Goal: find the strain along [0001] under uniaxial stress at which the transverse strain of AlN (wurtzite) reaches 0.233 %, within 0.040 %. We run PBEsol calculations in Quantum ESPRESSO 7.5. The only settings we can calculate are -2, -1, +1 and +2 %.

First run at -2 %: 0.445 %. The current value is too high. Because a crystal that is stretched in one direction usually shrinks across it, the search continues with -1 % and gets 0.216 %.

This is within the tolerance, so the search stops here. Between the runs, interpolation places exactly 0.233 % at roughly -1.07 %.